**Crystals that contain molybdenum with a desired transverse speed of sound**

Among 13 crystals that contain molybdenum, we seek one with a transverse speed of sound of 3.7 km/s ± 0.1 km/s, computing candidates in turn with SevenNet-0 using SevenNet.

The volume per atom of each candidate is known from earlier calculations, as listed below.

| candidate | structure | volume per atom (Å³) |
|---|---|---|
| TiTa2Nb2MoN6 | P-6 | 11.457 |
| MoP | WC type | 14.600 |
| TaMoC2 | P4/mmm | 10.923 |
| Nb3Mo2CN4 | Amm2 | 10.866 |
| NbCrMoN3 | Imm2 | 10.265 |
| Nb2Mn3Mo | R-3m | 14.460 |
| Ti2MoN3 | P-3m1 | 9.781 |
| TaW2MoC4 | Pmm2 | 10.863 |
| GaMo4P2C | P-3m1 | 14.187 |
| TiMo2N | P6_3/mmc | 13.136 |
| W2MoSi6 | Immm | 13.681 |
| TiTaMo2 | Imm2 | 16.517 |
| NbGa10Mo | R-3 | 16.498 |

Earlier results for crystals that contain molybdenum show that a larger volume per atom mostly goes with a lower transverse speed of sound, which guides the choice. The calculation begins with TaMoC2 and yields 2.4 km/s. To raise the result, the next candidate has a smaller volume per atom: Ti2MoN3 at 9.781 Å³, yielding 3.7 km/s. With this result, the crystal matching 3.7 km/s is found.